**Screening crystals of space group R-3m for a set Debye temperature**

Which of 14 crystals of space group R-3m has a Debye temperature of 358 K, within 10 K? We calculate the Debye temperature with MACE-MPA-0 in MACE 0.3.16, one candidate at a time. The following table gives the known mean atomic mass for every candidate.

| candidate | mean atomic mass (u) |
|---|---|
| Sc4AlN5 | 27.68 |
| Zr5P3C2 | 57.31 |
| Zr2HfNbO8 | 48.49 |
| Ce2AsP | 96.53 |
| CoPt | 127.01 |
| Mg6ZnS7 | 31.12 |
| Hf5C4N | 95.45 |
| Cd4SnS5 | 72.86 |
| Co2Ni3O5 | 37.39 |
| Co3AgW2 | 108.72 |
| MgMn2GaNi4 | 54.83 |
| Zr5Al2C3 | 54.61 |
| Hf5B4N | 94.97 |
| CuAg | 85.71 |

Among crystals of space group R-3m, a higher mean atomic mass usually goes with a lower Debye temperature, according to earlier results. This helps us decide which candidate to try next. We begin with Co3AgW2, which gives 371 K. The value lies above the target, so we turn to CoPt, whose mean atomic mass of 127.01 u is higher. It comes out at 366 K. This is the crystal we were looking for.